Screening crystals that contain ruthenium for a prescribed density

We search 11 crystals that contain ruthenium for a density of 9.08 g/cm³, allowing a tolerance of 0.20 g/cm³. Each candidate is treated individually with SevenNet 0.13.0 at the SevenNet-l3i5 level. The candidates and their known mean atomic mass are listed as follows.

| candidate | structure | mean atomic mass (u) |
|---|---|---|
| RbLaRu2O6 | P4/mmm | 52.25 |
| Co2Ru | C2/m | 72.98 |
| Mn2RuGe | F-43m | 70.89 |
| HfRu | CsCl type | 139.78 |
| ZrRu | CsCl type | 96.15 |
| Ru4SiPb | P-6m2 | 106.59 |
| Al4Co2RhRu | I4/mmm | 53.72 |
| LaRu3Pb2 | P6/mmm | 142.75 |
| Ga2Ru | P4/mmm | 80.17 |
| CoNi2RuB4 | Pm | 40.08 |
| MgRuO3 | R-3 | 34.67 |

As earlier results for crystals that contain ruthenium show, candidates whose mean atomic mass is higher usually have a density that is higher as well. The search is steered by this trend.

For the first candidate, LaRu3Pb2, the calculation yields 11.02 g/cm³.

With the result too high, Ru4SiPb is selected for its lower mean atomic mass (106.59 u). Its calculated value is 11.68 g/cm³.

For Ru4SiPb, the value departed from the target against expectation, so the mean atomic mass alone does not determine the outcome. The search proceeds nonetheless. With the result too high, Mn2RuGe is selected for its lower mean atomic mass (70.89 u). Its calculated value is 9.15 g/cm³.

Accordingly, this is the crystal in question, and the search ends here.